**Selection of crystals that contain vanadium by Drude plasma energy**

This memo describes a search among 12 crystals that contain vanadium for one with a Drude plasma energy of 4.52 eV, within 0.07 eV. Candidates are calculated one by one with r2SCAN in the unnamed plane-wave code.

For each candidate, the Fermi velocity is already known from previous calculations and is listed below.

```
candidate,mean Fermi velocity (×10⁵ m/s)
VRuGe (P-6m2),4.3
VMoC2 (R-3m),5.2
TaVGe (P3m1),3.3
TaVC (P3m1),3.0
VS (WC type),3.5
TiVC2 (R-3m),4.3
VRuSi (half-Heusler),2.4
V2AlC (R3m),3.3
V2B (CdI2 type),3.4
NbVSi (P3m1),4.8
VWC2 (P-4m2),3.8
ZrVC2 (P-6m2),4.2
```

The selection relies on a trend seen in earlier results for crystals that contain vanadium: those with a higher Fermi velocity mostly have a higher Drude plasma energy. The search begins with V2AlC. Its Drude plasma energy is calculated as 4.19 eV. Since the result falls short of the target, the next candidate should have a higher Fermi velocity. This is VS (3.5 ×10⁵ m/s), which gives 4.60 eV. Using a linear estimate from the last two results, the target corresponds to a Fermi velocity of about 3.5 ×10⁵ m/s. V2B is closest with 3.4 ×10⁵ m/s, and its calculation yields 4.48 eV. This crystal meets the target of 4.52 eV within the tolerance and is the one sought.